A set Young's modulus sought among crystals that contain copper

Task: find which of 12 crystals that contain copper had a Young's modulus of 65.6 GPa, within 7.0 GPa. The Young's modulus was calculated with PET-OMat-S in UPET, one candidate at a time. The volume per atom of each candidate was already known from earlier calculations:

```json
[
  {"candidate": "Cu2SO", "structure": "R-3m", "volume per atom (Å³)": 11.76},
  {"candidate": "Cu2AuPdSn2", "structure": "I4mm", "volume per atom (Å³)": 17.96},
  {"candidate": "InCuSnBi", "structure": "P3m1", "volume per atom (Å³)": 25.97},
  {"candidate": "CuAgIrRu", "structure": "P4mm", "volume per atom (Å³)": 14.56},
  {"candidate": "NiCuRu", "structure": "P3m1", "volume per atom (Å³)": 12.34},
  {"candidate": "CuAgPd2", "structure": "C2/m", "volume per atom (Å³)": 15.06},
  {"candidate": "NiCuRh", "structure": "P3m1", "volume per atom (Å³)": 12.47},
  {"candidate": "InCuSeS", "structure": "Cc", "volume per atom (Å³)": 23.46},
  {"candidate": "Co4NiCu2Ru", "structure": "P2/m", "volume per atom (Å³)": 11.57},
  {"candidate": "Co9Cu5", "structure": "P3m1", "volume per atom (Å³)": 11.18},
  {"candidate": "CdCuAgSiTe4", "structure": "I-4", "volume per atom (Å³)": 30.46},
  {"candidate": "Co2Ni3Cu2", "structure": "R3m", "volume per atom (Å³)": 11.05}
]
```

The next candidate was chosen using earlier results for crystals that contain copper, in which a larger volume per atom mostly came with a lower Young's modulus.

A first calculation on NiCuRh gave a Young's modulus of 216.7 GPa.

Result too high. Moved to a larger volume per atom with InCuSeS (23.46 Å³): 60.5 GPa.

Its result lay within the tolerance, so this was the crystal looked for. The search ended after two runs.